Here the in-plane stress of MgSiAs2 (I-42d) should come out at -2.53 GPa, within 0.20 GPa. The unknown is the biaxial strain in the (001) plane. We search for it with HSE06 runs in the unnamed plane-wave code. Only a fixed set of settings is allowed: -3, -1.5, +1.5 and +3 %.

To begin, we take +1.5 %. This yields 1.08 GPa. So far the value is too high. Since more stretching needs more tensile stress, the search moves to -1.5 %. The result is -1.21 GPa. A straight line through the last two runs reaches the target at about -3.2 %. The nearest setting available is -3 %. It gives -2.57 GPa. The result falls within the tolerance. No further runs are needed.